Take 11 crystals that contain fluorine. We're looking for a bulk modulus of 66 GPa, to within 2 GPa. We compute one candidate at a time, with PET-MAD-S 1.6 in UPET.

First, the volume per atom of each candidate. These come from earlier calculations.

| candidate | structure | volume per atom (Å³) |
|---|---|---|
| Ca4Cl5F3 | Pm | 19.592 |
| Cs2NaBiF6 | P4/mmm | 19.719 |
| CsKF2 | P4/mmm | 23.659 |
| Na3YF6 | P2_1/c | 14.039 |
| Co2NF | P-4m2 | 9.750 |
| NaAgF2 | P3m1 | 13.363 |
| Rb2NaBiF6 | P4/mmm | 18.848 |
| NaTlF4 | R-3m | 13.432 |
| KBaF3 | cubic perovskite | 20.194 |
| Sr3PbF8 | C2/m | 16.494 |
| RbMgF3 | cubic perovskite | 13.344 |

Earlier results for crystals that contain fluorine show a pattern. Those with a larger volume per atom mostly have a lower bulk modulus. We use that to pick the next candidate.

Let's begin with Na3YF6. We get 40 GPa.

Below target. Next is Co2NF, whose volume per atom is smaller, at 9.750 Å³. We get 149 GPa.

Linear estimate: a volume per atom of about 13.016 Å³. Closest remaining: RbMgF3, at 13.344 Å³. Value: 72 GPa.

From the last two points, a straight line gives a volume per atom of roughly 13.624 Å³. NaTlF4 is closest among the rest, at 13.432 Å³. We get 65 GPa.

That matches 66 GPa. This is the one. It took four runs.